# Target band gap of Al3InO6 (R3): scan over share of Al replaced by Ga

The task was to find the share of Al replaced by Ga at which the band gap of Al3InO6 (R3) reached 2.5 eV, within 0.1 eV. This was answered with calculations using RPBE+D3 in GPAW 26.7.0. Before these calculations, the structures were relaxed with PBE. The available settings were 0, 33.3, 66.7 and 100 %, and no runs were made at other values.

Starting at 33.3 %, the calculation returned 3.1 eV.

The value was above the target. Since a single run gave no direction, we tried 66.7 % next, which gave 2.5 eV. This was close enough to the target, and we stopped the search at that point.